The target is a minimum direct gap of 1.30 eV for ScPdSb (half-Heusler), with a tolerance of 0.01 eV. The setting to be varied is the pressure. All runs use PBEsol in VASP. Only the settings 0, 1.5, 3 and 6 GPa can be computed. Values between them are not available.

At 0 GPa, the starting point, the value is 1.19 eV. The value from the first run is too low. That run used the outermost setting, so nothing lies further in that direction. We therefore turn to 1.5 GPa, and obtain 1.23 eV. The last two runs define a straight line. It meets the target at roughly 4.1 GPa. The closest setting available is 3 GPa, with a result of 1.25 eV. A straight line through the two latest results suggests about 6.8 GPa. Since 6 GPa is the nearest setting, we run there. It gives 1.30 eV. This is within the tolerance. No further run is needed.